Which of 12 crystals that contain titanium has a maximum atomic spin moment of 3.418 μB, within 0.100 μB? To answer this, the maximum atomic spin moment is computed with PBEsol, using GPAW, for one candidate at a time. The atomic positions and cell shapes were optimized in advance with another method, PBE. The following table summarizes the density of states near the Fermi level of the candidates, as obtained in earlier calculations.

\begin{tabular}{lrr}
\hline
candidate & structure & DOS within 0.2 eV of the Fermi level (states/eV per atom) \\
\hline
Ti6CoCu & P-6m2 & 1.39 \\
TiCoRuW & P4mm & 0.79 \\
TiFeO3 & R-3 & 0.44 \\
Mg7Ti & Fm-3m & 0.60 \\
TiAl3O6 & R3 & 0.53 \\
Hf2TiSe6 & Immm & 0.55 \\
TiFe2Pd & P4mm & 0.82 \\
CeTi2Ga2Sb & P4mm & 1.66 \\
Ti2AlCo & P4/mmm & 1.21 \\
Ti2Mo2CN3 & P3m1 & 0.64 \\
TiTaAl4 & F222 & 1.09 \\
TiCo4Ge & P-6m2 & 1.09 \\
\hline
\end{tabular}

Earlier results for crystals that contain titanium indicate that the density of states near the Fermi level and the maximum atomic spin moment mostly move in opposite directions. Candidates with a higher density of states near the Fermi level are therefore expected to have a smaller maximum atomic spin moment.

The first candidate is TiFe2Pd, whose maximum atomic spin moment comes out as 2.789 μB.

Since the result is below the target, a crystal with a lower density of states near the Fermi level is chosen next. This is Mg7Ti, whose density of states near the Fermi level is 0.60 states/eV per atom, and its result is 0.909 μB.

With Mg7Ti, the result moves away from the target rather than toward it. The density of states near the Fermi level is evidently not all that counts, and further candidates are needed. Because the last result is too low, the search moves to a crystal with a lower density of states near the Fermi level, namely TiFeO3 (0.44 states/eV per atom). The result is 3.485 μB.

This is close enough to the target of 3.418 μB, and the search among the crystals ends here.